Going through crystals of space group P-43m that contain germanium for one with the wanted transverse speed of sound

Looking for a transverse speed of sound of 3.59 km/s within 0.10 km/s among 11 crystals of space group P-43m that contain germanium, calculating one candidate at a time with PBEsol in the unnamed code. Each candidate's mean nearest-neighbour distance is known from previous calculations and listed below.

| candidate | mean nearest-neighbour distance (Å) |
|---|---|
| SiGe7 | 2.4277 |
| Ti4Pt4Si3Ge | 2.5265 |
| Ge3C5 | 1.7665 |
| GeC7 | 1.6435 |
| Ti4Pd3PtGe4 | 2.5489 |
| Sc4Au4Ge3Sn | 2.6923 |
| ZrTi3Ni4Ge4 | 2.4320 |
| Ti4PdPt3Ge4 | 2.5528 |
| SiGe4Sn3 | 2.5179 |
| Zr3TiNi4Ge4 | 2.4777 |
| Si3Ge5 | 2.4082 |

In earlier results for crystals of space group P-43m that contain germanium, those with a larger mean nearest-neighbour distance mostly showed a lower transverse speed of sound. So we lean on the mean nearest-neighbour distance when choosing.

Run 1 is Zr3TiNi4Ge4, and the transverse speed of sound comes out as 3.44 km/s. Too low, so we chose ZrTi3Ni4Ge4, with a smaller mean nearest-neighbour distance of 2.4320 Å. It gives 3.58 km/s. ZrTi3Ni4Ge4 meets the target with 3.58 km/s, after two runs.